The question here is which strain along [010] under uniaxial stress brings the uniaxial stress of ZrHfTi2O8 (C222) to -1.28 GPa, within 0.30 GPa. I ran PET-OMat-S in UPET to find it. The available runs cover -2, -1, +1 and +2 % and nothing in between.

My first calculation is at +2 %. It gives 2.38 GPa. With the value too high, I used what is known from physics: more stretching needs more tensile stress. That pointed me to +1 %, and the run gave 1.20 GPa. From a straight line through the last two runs I expect the target near -1.1 %, so I go to -1 %, the closest available. The result is -1.36 GPa. That is within the tolerance, so I ended the search here after three runs.